Picking a crystal from crystals that contain boron by its formation energy

The task is to find, among 11 crystals that contain boron, one whose formation energy is −0.939 eV/atom, within 0.040 eV/atom. Candidates are calculated one after another with MACE-MPA-0 in MACE. From earlier calculations, the mean nearest-neighbour distance of each candidate is already known:

```json
[
  {"candidate": "LaYRu6B4 (P6/mmm)", "mean nearest-neighbour distance (Å)": 2.34},
  {"candidate": "MnCo2Ni4PtB8 (Cm)", "mean nearest-neighbour distance (Å)": 1.95},
  {"candidate": "AlGaBSb3 (C222_1)", "mean nearest-neighbour distance (Å)": 2.45},
  {"candidate": "CrMoB4 (P6/mmm)", "mean nearest-neighbour distance (Å)": 1.94},
  {"candidate": "B3PN2 (Imm2)", "mean nearest-neighbour distance (Å)": 1.68},
  {"candidate": "SrSc2B2O7 (R32)", "mean nearest-neighbour distance (Å)": 1.61},
  {"candidate": "Al2InBSb2AsP (Pm)", "mean nearest-neighbour distance (Å)": 2.37},
  {"candidate": "Sc2BN3 (P3m1)", "mean nearest-neighbour distance (Å)": 1.83},
  {"candidate": "FeNiB (Fmmm)", "mean nearest-neighbour distance (Å)": 2.14},
  {"candidate": "TaMo2B6 (P6/mmm)", "mean nearest-neighbour distance (Å)": 1.99},
  {"candidate": "GaB5Sb6 (Cm)", "mean nearest-neighbour distance (Å)": 2.32}
]
```

We choose candidates with one rule in mind: in earlier results for crystals that contain boron, those with a larger mean nearest-neighbour distance mostly had a higher formation energy.

The first candidate is Al2InBSb2AsP, with a formation energy of −0.006 eV/atom.

The last value is too high. A smaller mean nearest-neighbour distance points to FeNiB, at 2.14 Å, which gives −0.250 eV/atom.

The value is above the target. A smaller mean nearest-neighbour distance is therefore sought, and CrMoB4 (1.94 Å) is calculated next, giving −0.313 eV/atom.

That result is too high, so a crystal with a smaller mean nearest-neighbour distance comes next: Sc2BN3, whose mean nearest-neighbour distance is 1.83 Å. It gives −0.955 eV/atom.

The result is close enough to −0.939 eV/atom, so we have found the crystal we were after.